We are given 12 crystals of space group R-3m that contain oxygen and need one with an elastic constant C44 of 14 GPa, to within 2 GPa. Candidates are calculated one by one using SevenNet-0 in SevenNet. Before starting, we collect the volume per atom of each candidate from earlier calculations in a table.

\begin{tabular}{lr}
\hline
candidate & volume per atom (Å³) \\
\hline
LiBiO2 & 13.689 \\
Zr2NO & 12.272 \\
Zr4HfC2O3 & 12.665 \\
LaAgO2 & 19.813 \\
Zr4C3O & 12.930 \\
Zn2Al3InO8 & 10.628 \\
Rb2PbSeSO6 & 19.174 \\
KAsO2 & 14.425 \\
CuPtO2 & 11.028 \\
Zn2AlGa3O8 & 10.543 \\
AlAgO2 & 11.415 \\
Au2ClO3 & 16.122 \\
\hline
\end{tabular}

Among crystals of space group R-3m that contain oxygen, earlier results show that the elastic constant C44 is mostly lower where the volume per atom is larger. This rule guides the search. We begin with CuPtO2 and obtain 45 GPa. To bring the value down, LiBiO2 is calculated (volume per atom 13.689 Å³, larger): 15 GPa. Since this crystal meets the target, the search is complete after two runs.